**Crystals that contain chlorine: screening by minimum direct gap**

Which of 13 crystals that contain chlorine has a minimum direct gap of 1.2 eV, within 0.2 eV? Candidates are calculated one at a time with PBEsol in Quantum ESPRESSO. The mean atomic mass of each candidate is already known and is listed below.

\begin{tabular}{lrr}
\hline
candidate & structure & mean atomic mass (u) \\
\hline
CaCl2 & fluorite & 37 \\
RbK5Cl6 & C2/m & 41 \\
SrClF & P4/nmm & 47 \\
CsGeCl3 & R3m & 62 \\
RbK2SbCl6 & Fm-3m & 50 \\
KClO4 & Pnma & 23 \\
Cs4As3Cl3 & Cm & 86 \\
Na3BrCl2 & I4/mmm & 37 \\
Cs2YAgCl6 & Fm-3m & 68 \\
YClO & P4/nmm & 47 \\
Rb2K3Cl5 & C2/m & 47 \\
Mg3NCl3 & Pm-3m & 28 \\
Cs3As2Cl9 & P-3m1 & 62 \\
\hline
\end{tabular}

Among crystals that contain chlorine, a higher mean atomic mass has mostly gone with a smaller minimum direct gap in earlier results, so the choice is made with that in mind.

1. A first calculation on Mg3NCl3 returns 2.4 eV.
2. Too high. Next is RbK5Cl6, which has a higher mean atomic mass (41 u), giving 5.1 eV.
3. Against expectation, RbK5Cl6 lands further from the target. Clearly mean atomic mass is not the only factor, and the search continues. With the value too high, Cs4As3Cl3 comes next for its higher mean atomic mass of 86 u, and it gives 0.5 eV.
4. With the value too low, CsGeCl3 comes next for its lower mean atomic mass of 62 u, and it gives 1.2 eV.

Close enough to 1.2 eV. This crystal is the one, found after four runs.